# Finding the strain along [0001] under uniaxial stress that gives Al5As2PN2 (R3m) a chosen mean nearest-neighbour distance

Problem: find the strain along [0001] under uniaxial stress for which the calculated mean nearest-neighbour distance of Al5As2PN2 (R3m) lies within 0.001 Å of 2.129 Å. Method: PBE, in VASP. Only the following settings are available for runs: -2.4, -1.6, -0.8 and 0 %.

We begin at -1.6 % and obtain 2.133 Å.

Our current result is too high. We know that stretching a crystal usually moves its atoms apart, and this tells us to move to -2.4 %. There the value is 2.129 Å.

That is within the tolerance, and the search is complete.